# Finding the right pressure for a chosen density in Cs2Pb2I3Br3 (Pmmm)

The question here is which pressure brings the density of Cs2Pb2I3Br3 (Pmmm) to 4.78 g/cm³, within 0.02 g/cm³. We answer it with r2SCAN calculations in the unnamed plane-wave code. The choice is limited to the settings that can actually be calculated, namely 0, 0.5, 1 and 2 GPa.

We start at 0 GPa and get 4.65 g/cm³.

Physics gives a clear hint here, since pressure raises the density. As the value so far is too low, the next step is 0.5 GPa, which yields 4.77 g/cm³.

That is close enough, and the search ends.